# GaN (wurtzite): setting the volume per atom by biaxial strain in the (11-20) plane

For GaN (wurtzite), we search for the biaxial strain in the (11-20) plane that gives a volume per atom of 11.98 Å³, with a tolerance of 0.03 Å³. The calculations use PBEsol in VASP. Runs can only be done at the following settings: 0, +1.2, +2.4 and +3.6 %.

Our starting point is +1.2 %, with a result of 11.55 Å³. The result so far is too low. Since stretching a crystal usually gives it more volume, the next run uses +2.4 %, which gives 11.75 Å³. Drawing a straight line through the last two results, the target lies near +3.8 %. The nearest available setting, +3.6 %, gives 11.96 Å³. This value is close enough to the target, and we stop after three runs.